# Finding a crystal with a chosen change in volume per atom among point defects in crystals that contain tungsten

One at a time, candidates from 11 point defects in crystals that contain tungsten are calculated with MACE-MPA-0+D3(BJ) in MACE, until one shows a change in volume per atom of 1.82 % within 0.10 %. The table below lists the distance to the site's neighbours of every candidate, taken from earlier calculations.

| candidate | crystal structure | defect | mean distance to neighbours (Å) |
|---|---|---|---|
| W3MoTe2Se6 | P3m1 | Sb-doped, cell of 48 atoms | 2.75 |
| W4SeS7 | P3m1 | As-doped, cell of 48 atoms | 2.56 |
| WMoTeS3 | P3m1 | Sb-doped, −1.5% biaxial strain in the (0001) plane, cell of 24 atoms | 2.81 |
| WMoSe4 | P-3m1 | P-doped, cell of 36 atoms | 2.40 |
| WTeS | P-6m2 | Bi-doped, cell of 24 atoms | 2.87 |
| WMoSe2S2 | P-6m2 | Sc-doped, cell of 24 atoms | 2.51 |
| WMo3Se4S4 | P3m1 | 8.33% P | 2.40 |
| CaWO4 | I4_1/a | Ti-doped, cell of 24 atoms | 1.88 |
| W4Se3S5 | Pm | 12.5% V | 2.40 |
| W3MoSe5S3 | P3m1 | Sb-doped, cell of 36 atoms | 2.76 |
| W3MoSe8 | P-6m2 | S-doped, cell of 36 atoms | 2.43 |

The choice is guided by a trend seen in earlier results for point defects in crystals that contain tungsten: those with a larger distance to the site's neighbours mostly show a larger change in volume per atom.

The calculation for WMo3Se4S4 with 8.33% P, the first candidate, gives -0.94 %.

That is too low, so a crystal with a larger distance to the site's neighbours comes next: Sb-doped WMoTeS3, whose distance to the site's neighbours is 2.81 Å. It gives 1.86 %.

This is the crystal the search was looking for, found after two runs.